This search covers 15 crystals that contain oxygen. The aim is a shear modulus of 29.4 GPa, within 4.0 GPa, calculated with SevenNet-l3i5 in SevenNet 0.13.0, one crystal after another.

The formation energies of the candidates come from earlier calculations and are listed below.

| candidate | formation energy (eV/atom) |
|---|---|
| MgZn4O5 (R-3m) | −1.5798 |
| ScInO3 (R-3c) | −2.4149 |
| Mg2Hf3O8 (P6_3mc) | −3.2096 |
| K2TaBiO6 (Fm-3m) | −1.8707 |
| Cu2SiO3 (Cmc2_1) | −1.4542 |
| Zn2GeSnO6 (R3) | −1.4958 |
| La4B2NO4 (Cm) | −2.3008 |
| Rb3NaO12 (I-42m) | −0.6179 |
| BaSrZrTiO6 (F-43m) | −3.1602 |
| Mg3Zn4CdO8 (Pm) | −1.8018 |
| Zr2TiSiO8 (I-4m2) | −3.1014 |
| SrBiSbO6 (P312) | −1.6409 |
| HfSiO4 (Cmmm) | −2.9200 |
| Sc4AlGa3O12 (R3) | −2.7715 |
| TiSiO4 (I4_1md) | −2.7382 |

Among crystals that contain oxygen, a higher formation energy mostly goes with a lower shear modulus, according to earlier results. The search uses this to pick candidates.

We start with Zn2GeSnO6 and get 79.1 GPa. Too high. We pick Rb3NaO12 with a higher formation energy of −0.6179 eV/atom and obtain 5.8 GPa. That is too low, so we move to a crystal with a lower formation energy: Cu2SiO3, at −1.4542 eV/atom. It gives 17.5 GPa. The search stops here after three runs. The results so far and the search rule put the wanted formation energy between −1.4958 eV/atom and −1.4542 eV/atom, but none of the untried candidates falls in that range. The closest result is 17.5 GPa for Cu2SiO3.